Which biaxial strain in the (010) plane gives AlInSbP (Pmm2) a density of 4.52 g/cm³, within 0.01 g/cm³? Runs with SevenNet-l3i5+D3(BJ) in SevenNet settle the question. Calculations are available only at the following settings: -1.5, -0.75, 0, +0.75 and +1.5 %.

A first run is made at −0.75 %. It gives 4.56 g/cm³.

The value so far is too high. Since stretching a crystal usually lowers its density, the next run uses +0.75 %, which gives 4.48 g/cm³.

Drawing a straight line through the last two results puts the target near 0.00 %. At 0 %, the nearest setting, the value is 4.52 g/cm³.

This is within the tolerance, which ends the search after three runs.

The runs described above are listed below in the order in which they were made.

| strain (%) | density (g/cm³) |
|---|---|
| −0.75 | 4.56 |
| 0.75 | 4.48 |
| 0 | 4.52 |